### Target Young's modulus within a set of crystals that contain strontium

Goal: find which of 9 crystals that contain strontium has a Young's modulus of 53.97 GPa, within 7.00 GPa. Candidates are calculated one at a time with MACE-MPA-0 in MACE 0.3.16. For each candidate, the volume per atom from earlier calculations is listed below.

```
candidate   structure  volume per atom (Å³)
SrTiRu2Si2       P4mm                  20.1
SrTi3O6        P4/mmm                  11.9
Sr2CaTe3        P-3m1                  36.2
SrCdSnH2         P3m1                  19.1
Sr2HfSiO6       Fm-3m                  11.8
BaSrLaRuO6         R3                  15.7
Sr5Sb3O12         P-1                  14.8
SrCaC2O6          R-3                  13.7
BaSrHfSnO6     P4/mmm                  14.4
```

In earlier results for crystals that contain strontium, the Young's modulus is mostly lower where the volume per atom is larger. This is used to pick candidates.

The first calculation, for BaSrLaRuO6, gives 107.82 GPa.

The result is above the target, so the next candidate has a larger volume per atom. SrCdSnH2, at 19.1 Å³, gives 54.27 GPa.

The calculation for SrCdSnH2 gives 54.27 GPa, meeting the target. The search ends after two runs.